The task is to find which of 12 crystals of space group I-4m2 that contain phosphorus has a static permittivity of 10.9, within 0.1. The static permittivity is calculated for one candidate at a time with PBEsol in VASP 6.6.1.

Values of minimum direct gap for each candidate, from earlier calculations, are listed below.

```
candidate   minimum direct gap (eV)
Y2AsPO8                       4.217
Lu2AsPO8                      4.188
AlGa2P3                       1.665
Al5As4P                       1.445
Al4GaAs3P2                    1.427
Y2VPO8                        3.034
Al2GaAs2P                     1.328
AlGa2AsP2                     1.348
B3PN2                         1.458
Al3AsP2                       1.744
Al2GaP3                       1.726
Al2InP3                       1.689
```

For crystals of space group I-4m2 that contain phosphorus, earlier results indicate that a larger minimum direct gap mostly goes with a lower static permittivity. The next candidate is chosen on this basis.

Starting with Y2AsPO8, the result is 9.8. Too low. Moving to a smaller minimum direct gap, the next run is Y2VPO8 (minimum direct gap 3.034 eV), with a result of 10.4. Fitting a straight line to the last two points, the target corresponds to a minimum direct gap near 2.048 eV. Al3AsP2, at 1.744 eV, is the nearest candidate left and yields 10.9. This meets the target of 10.9, so the search ends with this crystal after three runs.